Among 9 crystals that contain tantalum, I looked for one with a formation energy of -0.75 eV/atom (within 0.03 eV/atom), calculating candidates one by one with r2SCAN+rVV10 in VASP 6.6.1.

The mean nearest-neighbour distance of each candidate is known from earlier calculations and is listed below.

| candidate | structure | mean nearest-neighbour distance (Å) |
|---|---|---|
| TiTaTe4 | P-3m1 | 2.781 |
| TiTa2Si2 | P4/mbm | 2.501 |
| K2TaNbO6 | C2 | 2.098 |
| ZrTa3Al2C2 | P3m1 | 2.360 |
| TaW3 | P2/m | 2.748 |
| TaMo2Te4Se2 | P3m1 | 2.682 |
| Ta3C2 | R-3m | 2.190 |
| Ta3Pb | Pm-3n | 2.747 |
| TaCoSi | half-Heusler | 2.418 |

Among crystals that contain tantalum, a larger mean nearest-neighbour distance has generally gone together with a higher formation energy in earlier results. The selection here is guided accordingly.

1. For the first candidate, K2TaNbO6, the formation energy comes out as -2.81 eV/atom.
2. Since the result is below the target, I chose a crystal with a larger mean nearest-neighbour distance, namely Ta3Pb (2.747 Å), which gave 0.21 eV/atom.
3. A linear estimate from the last two results points to a mean nearest-neighbour distance near 2.541 Å. The closest remaining candidate is TiTa2Si2, at 2.501 Å, which gives -0.74 eV/atom.

With this result, the crystal sought has been found, after three runs.